**Which biaxial strain in the (0001) plane gives TaNbCN (P3m1) the density I want**

Goal: a density of 11.22 g/cm³ for TaNbCN (P3m1), within 0.04 g/cm³, by adjusting the biaxial strain in the (0001) plane. Calculations: PET-MAD-S 1.6, UPET 0.3.1. The only settings available for runs are -2.4, -1.2, 0, +1.2 and +2.4 %.

I began with 0 % and got 11.42 g/cm³. The result so far is too high. Since stretching a crystal usually lowers its density, I moved to +1.2 %, which gives 11.21 g/cm³. That is close enough to 11.22 g/cm³, so I ended the search here.